Here we search for one setting. What share of O replaced by F brings the density of states near the Fermi level of RuO2 (rutile) to 0.564 states/eV per atom? We accept any result within 0.006 states/eV per atom. The runs use Quantum ESPRESSO with PBEsol. The answer must come from the settings we can actually run. Those are 0, 6.25, 12.5 and 25 %, and only those.

The first run is at 25 %. It gives 0.512 states/eV per atom. The first run sat at the edge of the available settings. Its result was too low, so every remaining candidate lies on one side. We try 12.5 % and get 0.567 states/eV per atom. This is close enough to the target of 0.564 states/eV per atom. We stop here.